### Locating a target formation energy among crystals that contain tantalum

The question is which of 11 crystals that contain tantalum has a formation energy of -2.9021 eV/atom, within 0.1000 eV/atom. The formation energy is calculated for one candidate at a time with PBE in GPAW. The table below lists the mean atomic mass, already known, for each candidate.

| candidate | mean atomic mass (u) |
|---|---|
| Ta3SiGe5 (C2) | 103.8 |
| TaWMoP3 (Cm) | 92.3 |
| Ta2NbP3 (Pmc2_1) | 91.3 |
| Ta4Mo2SiCN4 (Imm2) | 84.3 |
| ZrHfTa2O8 (C222) | 63.3 |
| TaNbCN (Cm) | 75.0 |
| TaNbC2 (P4/mmm) | 74.5 |
| TaWO4 (Cmmm) | 71.5 |
| TaNbN2 (P-62m) | 75.5 |
| TaBiS5 (Pm) | 78.6 |
| Ti3TaO8 (C222) | 37.7 |

Guiding the choice is a trend seen in earlier results for crystals that contain tantalum, where a higher mean atomic mass mostly goes with a higher formation energy. A first calculation, for TaBiS5, yields a formation energy of -0.2984 eV/atom. With the result too high, Ti3TaO8 is chosen for its lower mean atomic mass of 37.7 u. It yields -2.9521 eV/atom. With this result, the crystal sought has been found.